Calculations with PBE, performed in VASP 6.6.1, are used to determine the biaxial strain in the (0001) plane at which Hf2Ti2AlN3 (P6_3/mmc) attains a volume per atom of 12.99 Å³, within 0.03 Å³. No settings other than -2, -1, 0, +1 and +2 % are accessible to calculation.

The initial run is made at -2 % and gives 12.30 Å³.

At this stage the result was too low. It is known that stretching a crystal usually gives it more volume. Accordingly, the search moved to -1 %, where the calculated value was 12.47 Å³.

A linear estimate from the last two runs places the target near +2.1 %. The closest available setting is +2 %, which gives 12.97 Å³.

This result lies within the tolerance, and the search ended.